### Locating the biaxial strain in the (001) plane at which AlIn3N4 (Cm) reached the desired in-plane stress

In this section, the biaxial strain in the (001) plane was sought at which the in-plane stress of AlIn3N4 (Cm) reached -3.435 GPa to within 0.300 GPa. The runs were made with PBEsol in Quantum ESPRESSO. No settings other than -1.5, -0.75, +0.75 and +1.5 % could be used for the runs.

The value obtained in the first run, at +1.5 %, was 3.379 GPa.

Because more stretching needs more tensile stress, and the value up to this point was too high, -0.75 % was taken as the next setting. It yielded -1.779 GPa.

A straight line through the last two runs reached the target at about -1.47 %. The nearest available setting was -1.5 %, which gave -3.616 GPa.

This lay within the tolerance of the target, and the search ended there after three runs.